Worked example: searching crystals that contain palladium for a given density

We are given 11 crystals that contain palladium and need one with a density of 7.415 g/cm³, to within 0.200 g/cm³. Candidates are calculated one by one using PET-OMat-S in UPET. The mean atomic mass of each candidate is already known and listed below.

\begin{tabular}{lrr}
\hline
candidate & structure & mean atomic mass (u) \\
\hline
Cd3Ag2Au3Pd4 & P-3m1 & 130.8 \\
Co2Pd2Si3Ge & Pm & 60.9 \\
Co6NiPd & Pm & 64.8 \\
Ni5Pd2PtSi8 & Pm & 57.9 \\
Al4Cu4PdSn & Cm & 58.7 \\
PdGe & Pnma & 89.5 \\
FeCo6Pd & Pmm2 & 64.5 \\
Fe3Co4Pd & Pm & 63.7 \\
Zr4Pd3PtGe4 & Pm & 97.5 \\
Ti2PdPtGe4 & Pm & 86.0 \\
Pd2Ir2SiGe & P3m1 & 116.3 \\
\hline
\end{tabular}

Earlier results for crystals that contain palladium show that those with a higher mean atomic mass mostly have a higher density. This guides the choice of the next candidate. For PdGe, the first candidate, the result is 8.940 g/cm³. To bring the result down, the search picks a crystal with a lower mean atomic mass: Co6NiPd (64.8 u). It gives 9.366 g/cm³. For Co6NiPd, the outcome runs against the tendency, so mean atomic mass does not account for everything. The search goes on. To bring the result down, the search picks a crystal with a lower mean atomic mass: Ni5Pd2PtSi8 (57.9 u). It gives 7.225 g/cm³. Here we have found the crystal in question, and no further run is needed.